We want to find the biaxial strain in the (111) plane at which K2NaAlF6 (Fm-3m) has a maximum zone-centre phonon frequency without LO shift of 590 cm⁻¹, give or take 1 cm⁻¹. To find it, we run PBEsol calculations in the unnamed code. The available settings are limited to -2, -1, 0, +1 and +2 %.

Our first try is at 0 %, which gives 574 cm⁻¹. Since the value is too low and one run shows no direction, we add a run at -1 %. It comes out at 582 cm⁻¹.

Drawing a straight line through the last two results, we expect the target near -2.0 %. We take the closest available setting, -2 %, and get 590 cm⁻¹. That does it: -2 % gives 590 cm⁻¹, close enough to the target of 590 cm⁻¹. In all, we made three runs.